Using HSE06@PBE in GPAW 26.7.0, candidates from 11 crystals of two elements are calculated one after another until one has a minimum direct gap of 3.27 eV, within 0.20 eV. The geometries come from an earlier relaxation with r2SCAN+rVV10.

The mean atomic mass of each candidate is already known:

```
candidate          mean atomic mass (u)
MgI2 (CdI2 type)                   92.7
PbBr2 (Cmce)                      122.3
GaN (P6_3/mmc)                     41.9
PbI2 (CdI2 type)                  153.7
MoTe2 (P6_3/mmc)                  117.0
B2Se3 (R-3c)                       51.7
BAs (zinc blende)                  42.9
TlI (Cmcm)                        165.6
BN (zinc blende)                   12.4
BN (P-6m2)                         12.4
TlI (rock salt)                   165.6
```

Earlier results for crystals of two elements show that those with a higher mean atomic mass mostly have a smaller minimum direct gap. This guides the choice here.

1. Calculated first, PbI2 has a minimum direct gap of 2.86 eV.
2. The result falls short, so the search moves to a lower mean atomic mass: PbBr2 (122.3 u) yields 3.35 eV.

That matches the target of 3.27 eV, so this is the crystal sought. The search ends after two runs.